## Exercise: matching a formation energy within a set of crystals of space group P3m1

Using GPAW 26.7.0 and PBE+D3(BJ), the formation energy of 15 crystals of space group P3m1 is calculated candidate by candidate until one reaches -0.667 eV/atom within 0.050 eV/atom.

From earlier calculations we already have the volume per atom for every candidate:

| candidate | volume per atom (Å³) |
|---|---|
| Zn3In2Te6 | 30.545 |
| VSnTe4 | 27.483 |
| ZnPbI4 | 36.006 |
| Mo2Se3S | 19.050 |
| CuAuIBr | 25.941 |
| Al3Ga5Te8 | 30.000 |
| Hf2TaSe3S3 | 21.781 |
| Hg2PI | 31.985 |
| TaW2MoS8 | 17.689 |
| Ta2W2Te3Se5 | 21.940 |
| Mo4Te4Se3S | 21.413 |
| Mo4Te3Se5 | 21.173 |
| Nb2W2TeSe7 | 20.894 |
| Ti3SeS5 | 18.348 |
| Ta2Te2SeS | 22.363 |

Since earlier results for crystals of space group P3m1 show that a larger volume per atom mostly comes with a higher formation energy, the volume per atom serves as a guide.

A first calculation on Mo2Se3S returns -0.762 eV/atom. To bring the value up, the next candidate has a larger volume per atom: Nb2W2TeSe7 (20.894 Å³). It returns -0.638 eV/atom. This is the crystal we were looking for, so the search ends.